# Searching crystals of three elements for a crystal with a target elastic constant C12

Goal: an elastic constant C12 of 85 GPa (tolerance 2 GPa) among 14 crystals of three elements. Method: LDA in SIESTA, one candidate per run.

The table below gives the mean nearest-neighbour distance of each candidate, taken from earlier calculations.

| candidate | structure | mean nearest-neighbour distance (Å) |
|---|---|---|
| BaSnO2 | P4mm | 2.33 |
| LiBiO3 | R-3c | 1.93 |
| MgHgS2 | R3m | 2.46 |
| CaSiGe | R3m | 2.65 |
| LiYO2 | P6_3/mmc | 1.89 |
| CdPbSe2 | R-3m | 2.87 |
| ZrTiSe4 | P-3m1 | 2.60 |
| MgAgF3 | cubic perovskite | 2.08 |
| Zn2TeSe | P3m1 | 2.49 |
| TiSnBr6 | Fm-3m | 2.52 |
| ReMoO6 | P4/mmm | 1.86 |
| Mg4AsBr5 | P-62m | 2.59 |
| Al2BiAs | P-4m2 | 2.55 |
| Na2InPb | F-43m | 3.21 |

For crystals of three elements, earlier results show that a larger mean nearest-neighbour distance mostly goes with a lower elastic constant C12, and I choose the next candidate on that basis. My first calculation was for Mg4AsBr5. It gave 43 GPa. To bring the value up, I picked LiBiO3, with a smaller mean nearest-neighbour distance (1.93 Å), and got 84 GPa. That matches the target of 85 GPa within the tolerance, so this is the crystal I was after.